Which of 11 crystals that contain magnesium comes to a transverse speed of sound of 3.867 km/s, within 0.070 km/s? Calculations with SevenNet-0 in SevenNet 0.13.0, made one candidate at a time, answer this.

I list below the mean nearest-neighbour distance of the candidates, as known from earlier calculations.

```
candidate   structure  mean nearest-neighbour distance (Å)
Mg2TaN3          C2/m                               2.1472
Mg3In2SiO8         Cm                               1.9249
CaMg3Te8          R-3                               2.8512
MgGeN2           R-3m                               2.1114
MgZn5O6            R3                               1.9972
Mg3Zn2O5         C2/m                               2.1295
Mg2SiSnN4        P2_1                               1.9186
MgHfCdGeO6         R3                               1.9882
Mg3Se2S          P3m1                               2.5305
Mg4CuSe5       I4/mmm                               2.6793
MgGe2O5          Cmcm                               1.8846
```

Among crystals that contain magnesium, a larger mean nearest-neighbour distance has mostly gone with a lower transverse speed of sound in earlier results. This guided the choice of candidates.

A first calculation for Mg4CuSe5 gave 2.507 km/s. This is too low, so I turned to a crystal with a smaller mean nearest-neighbour distance: Mg2TaN3, whose mean nearest-neighbour distance is 2.1472 Å. It gave 3.400 km/s. To bring the value up, I chose MgHfCdGeO6, whose mean nearest-neighbour distance is smaller at 1.9882 Å. Its result was 3.349 km/s. Contrary to the rule, MgHfCdGeO6 took the value further from the target, which shows that the mean nearest-neighbour distance alone does not decide. With the result too low, a smaller mean nearest-neighbour distance was called for, and MgGe2O5 (1.8846 Å) came next, giving 3.853 km/s. This crystal is the one that was sought, and the search ended after four runs.